## Search among crystals of space group C2/m for a given bulk modulus

Which of 11 crystals of space group C2/m has a bulk modulus of 157.65 GPa, within 6.00 GPa? The bulk modulus is calculated with MACE-MPA-0+D3(BJ) in MACE, one candidate at a time. From earlier calculations, the volume per atom is available for every candidate. These values are tabulated below.

```
candidate   volume per atom (Å³)
Cs2PbSe3                    40.0
HfSn2S6                     22.0
LiBiI4                      36.6
LiBiCl4                     25.5
ScIn2Cu3O6                  13.7
LiBiBr4                     29.9
Ga2S5                       21.6
YAl2Cu3O6                   11.6
Mg4ZrTiO8                   11.4
HfSn4S10                    22.1
MgZn4O5                      9.8
```

The selection was guided by earlier results for crystals of space group C2/m, according to which those with a larger volume per atom mostly have a lower bulk modulus. The first candidate is MgZn4O5. Its bulk modulus comes out as 184.69 GPa. Above target, hence a candidate with a larger volume per atom: ScIn2Cu3O6 (volume per atom 13.7 Å³) gives 127.15 GPa. Linear estimate: volume per atom about 11.6 Å³. The closest remaining candidate is YAl2Cu3O6, at 11.6 Å³. Result: 149.67 GPa. From a straight line through the latest two points, a volume per atom of about 10.9 Å³ is expected. Mg4ZrTiO8 (11.4 Å³) is calculated next: 157.38 GPa. With this result the search ends, since this crystal is the one being looked for.